The question here: at what share of Al replaced by Sn does the lattice parameter c of TiNbAl6 (Cmmm) reach 5.4856 Å, within 0.0100 Å? We answer it with CHGNet 0.3.0 calculations in the chgnet package. In this set of calculations, runs are possible at 0, 2.78, 4.17 and 16.67 % and nowhere in between.

The first run, at 0 %, gives 5.4328 Å. We started at the edge of the range and landed too low. From here the search can only go one way, so we try 2.78 %. This gives 5.4838 Å. This lands close enough to 5.4856 Å, and we stop.